We're looking among 15 crystals with the rock-salt structure for one with a longitudinal speed of sound of 4.00 km/s, give or take 0.10 km/s. Each candidate is calculated with PET-MAD-S 1.6 in UPET, one after the other.

Earlier calculations give us the mean nearest-neighbour distance for each candidate. They are collected here:

```
candidate  mean nearest-neighbour distance (Å)
InS                                      2.818
LaS                                      2.947
GaTe                                     2.931
CaO                                      2.399
GaAs                                     2.662
CdSe                                     2.841
InN                                      2.326
HfN                                      2.265
BaO                                      2.770
LaSe                                     3.051
LuS                                      2.687
NaH                                      2.392
GeSn                                     2.882
TaC                                      2.231
TiP                                      2.495
```

We can lean on what is known for crystals with the rock-salt structure. There, those with a larger mean nearest-neighbour distance have mostly shown a lower longitudinal speed of sound, and this guides the choice.

So we try CdSe first, and the longitudinal speed of sound is 3.87 km/s.

The value is below the target, so we move to InS, with its smaller mean nearest-neighbour distance of 2.818 Å. It gives 3.98 km/s.

This is close enough to the target of 4.00 km/s, so the search can stop with this crystal.